The task is to find the pressure at which GeTeO4 (Cmmm) has a change in volume per atom of -2.884 %. A result within 0.300 % counts. We use PBE in CP2K 2026.2. Our choice is limited to 5, 10, 15 and 20 GPa. Any other setting is outside what we can compute.

Our starting point is 20 GPa. There the value is -9.502 %. We started at the extreme setting. The value was too low. So we can only move in one direction, and 15 GPa comes next. It gives -7.577 %. A linear estimate from the last two runs puts the target near 2.8 GPa. We take the closest setting we have, 5 GPa. The result is -2.926 %. This is close enough to the target of -2.884 %. We stop here.